At which pressure does the density of Cd (hcp) come to 9.427 g/cm³, within 0.020 g/cm³? Calculations with LDA in CP2K 2026.2 are used to answer this. No runs can be made at settings other than 0, 1, 2, 3 and 4 GPa.

The search begins at 0 GPa, which gives 9.196 g/cm³. The last result is too low. Given that pressure raises the density, the search moves to 2 GPa. This setting yields 9.439 g/cm³. The result lies close enough to the target of 9.427 g/cm³, so no further run is needed. Interpolated between the runs, the setting for exactly 9.427 g/cm³ is about 1.90 GPa.